For W3Si5Ge (Fmm2) we seek the pressure that brings its lattice parameter b to 13.4884 Å, allowing a tolerance of 0.0100 Å. The calculations are run with SevenNet-0 in SevenNet 0.13.0. We are restricted to the settings 0, 2.5, 5, 7.5 and 10 GPa, since runs are possible at these and at no others.

The opening run is made at 0 GPa, and it returns 13.7542 Å.

As the current value is too high and pressure usually shortens the lattice parameters, the search moves to 2.5 GPa. This gives 13.6788 Å.

The last step went the right way but not far enough, so we go further, to 5 GPa. This gives 13.6082 Å.

Drawing a straight line through the two most recent results, we expect the target near 9.2 GPa. We therefore run at 10 GPa, the closest setting to hand, and obtain 13.4823 Å.

The value is now close enough to 13.4884 Å, and no further runs are needed.

For reference, the following table gathers every run made in this exercise, in the order performed.

```
pressure (GPa)    b (Å)
0               13.7542
2.5             13.6788
5               13.6082
10              13.4823
```